# Matching a set density: survey of crystals of space group Cm

The task is to find which of 14 crystals of space group Cm has a density of 5.87 g/cm³, to within 0.06 g/cm³. The density is calculated for one candidate at a time with PBEsol+D3 in SIESTA 5.4.2. Each candidate's mean atomic mass is known in advance, as shown here.

```
candidate,mean atomic mass (u)
Ga4SbAs4P,73.1
In6PN5,65.8
Al6SbAs2P3,43.9
Sb4Te2Se3S,101.1
In6SbAs2P3,87.8
Mg3Zn2CdO6,34.3
Sb4SeS5,72.6
Zn3CdO4,46.6
AlGa4As4P,63.7
Ga4InAs4P,72.4
Ga3AlAs4,67.0
Sb4TeSe3S2,91.6
Ga6SbAs2P3,65.2
AlIn4AsP4,68.5
```

The selection draws on earlier results for crystals of space group Cm, in which a higher mean atomic mass has mostly been accompanied by a higher density.

We began with Ga4InAs4P, which gives 5.18 g/cm³. Next comes In6SbAs2P3, chosen for its higher mean atomic mass of 87.8 u because the last result was too low, and it yields 5.29 g/cm³. This is below the target, so a crystal with a higher mean atomic mass was chosen next: Sb4Te2Se3S, whose mean atomic mass is 101.1 u. It gives 6.15 g/cm³. The straight line through the two latest results meets the target at a mean atomic mass of about 96.8 u. Among the remaining crystals Sb4TeSe3S2, with 91.6 u, is closest, and its result is 5.87 g/cm³. This crystal fits the target, and the search stops here.